A target volume per atom among crystals that contain tin

Among 10 crystals that contain tin, which one has a volume per atom of 46.914 Å³? The tolerance is 0.500 Å³. Candidates are calculated one after another with PBEsol in GPAW 26.7.0.

The table below lists the mean atomic mass of each candidate, which is already known.

```
candidate           mean atomic mass (u)
CuAgHgSnS4 (I-4)                    77.4
Si4GeSnPbC5 (Cm)                    47.6
Ge3Sn (Cc)                          84.1
InSn (C2/m)                        116.8
CsRbSn2I6 (P4/mmm)                 121.7
Si5GeSnC (Amm2)                     43.0
Na4SnO3 (Cc)                        32.3
CuSnO3 (C2/m)                       46.1
Si7Sn5 (P3m1)                       65.8
SnPb2SeS2 (Imm2)                   112.7
```

Within crystals that contain tin, the mean atomic masses and volumes per atom from earlier results mostly rise together. A higher mean atomic mass thus points to a larger volume per atom. This guides which candidate is tried next. Candidate one is Si7Sn5. Its calculated volume per atom is 25.634 Å³. Too low, so we move to a higher mean atomic mass. The candidate is CsRbSn2I6, at 121.7 u. The calculation yields 46.571 Å³. The tolerance is met by this crystal. The search took two runs in total.